# Setting the mean nearest-neighbour distance of GaSbTeSe2 (single layer) through the biaxial strain in its plane

The goal is a mean nearest-neighbour distance of 2.747 Å for GaSbTeSe2 (single layer), within 0.002 Å. We look for the biaxial strain in its plane that gives it. The runs use PBEsol in GPAW. There are runs at 0, +1.5, +3 and +4.5 %. Those are the only settings we can use.

Start with 0 %. The value comes out at 2.715 Å.

The value came out too low. What we know is that stretching a crystal usually moves its atoms apart. So +3 % is the sensible next step. It gives 2.746 Å. This meets the target 2.747 Å within the tolerance. No more runs are needed.